### Status of the search among crystals that contain silicon for a wanted band gap

I have 11 crystals that contain silicon to choose from, and I want one with a band gap of 2.20 eV within 0.20 eV. I compute the band gap for one candidate at a time, with r2SCAN+D3(BJ) in VASP. The starting point was a set of structures relaxed earlier with r2SCAN.

Here is the mean atomic mass of every candidate, known in advance.

| candidate | mean atomic mass (u) |
|---|---|
| InSiP (R3m) | 57.96 |
| Si2GeSn3O12 (P2) | 37.61 |
| ZnAu2SiSe4 (I-4) | 100.41 |
| Si3GeC6 (Cm) | 22.90 |
| SiPb7 (P3m1) | 184.81 |
| Al2SiO5 (Pnma) | 20.26 |
| Si2Sn2Se7S (P1) | 73.20 |
| SiO2 (C2/c) | 20.03 |
| Si3SnSe7S (P1) | 65.65 |
| ZnSiP2 (I-42d) | 38.85 |
| SiSn3Se7S (P1) | 80.76 |

Earlier results for crystals that contain silicon show that those with a higher mean atomic mass mostly have a smaller band gap, and I used this to guide my choice.

1. First I calculated SiO2, and the band gap is 6.52 eV.
2. Above target, so the next candidate is ZnAu2SiSe4, with a higher mean atomic mass of 100.41 u. It gives 0.26 eV.
3. Drawing a straight line through the two latest results suggests a mean atomic mass of roughly 75.50 u. The closest remaining crystal is Si2Sn2Se7S, at 73.20 u, which yields 2.03 eV.

This is the crystal I was looking for, so the search ends after three runs.